We want to find, among 14 crystals of space group C2/m that contain carbon, one whose mean nearest-neighbour distance is 2.23 Å to within 0.01 Å. Each candidate is calculated in turn with PBEsol in GPAW 26.7.0. Each candidate's mean atomic mass is known in advance, as shown in the following table.

| candidate | mean atomic mass (u) |
|---|---|
| V2GeC | 46.63 |
| Y2C3N6 | 27.08 |
| Cr6C5 | 33.82 |
| HfTaNb2C4 | 74.16 |
| Ta2VMoC4 | 69.60 |
| HfTa3C2 | 124.23 |
| Hf6TaNbC8 | 90.06 |
| ZrTa2C3 | 81.53 |
| Ta3W2C5 | 97.06 |
| Al8Si3C3 | 24.01 |
| Ta3Nb2C5 | 78.87 |
| TaWSiC | 101.22 |
| Y2Re4Si2BC | 100.16 |
| Hf2TiMoC4 | 68.61 |

Since earlier results for crystals of space group C2/m that contain carbon show that those with a higher mean atomic mass mostly have a larger mean nearest-neighbour distance, we let the mean atomic mass guide which candidate comes next.

The search begins with Hf2TiMoC4, at 2.20 Å.

Below target. The next choice is Ta2VMoC4, with a higher mean atomic mass of 69.60 u. Its result is 2.15 Å.

The value for Ta2VMoC4 moved against the expected direction, so the mean atomic mass is not all that counts here. We proceed with the remaining candidates. Because the result is too low, we choose ZrTa2C3 next, whose mean atomic mass of 81.53 u is higher. Its value is 2.23 Å.

That matches the target of 2.23 Å closely enough, and this crystal is the one the search was after.